At which share of F replaced by H does NaF (rock salt) attain a lattice parameter a of 4.684 Å, within 0.006 Å? The question was addressed by a series of rev-vdW-DF2 calculations in CP2K. Only the settings 0, 25, 50, 75 and 100 % can be used for the runs.

The first run, at 100 %, gave 4.767 Å. A value that was too high was obtained with the first run, which used an extreme setting. Settings on one side only are left to be tried. 50 % was run next and yielded 4.686 Å. This is within the tolerance of the target, and the search was ended after two runs.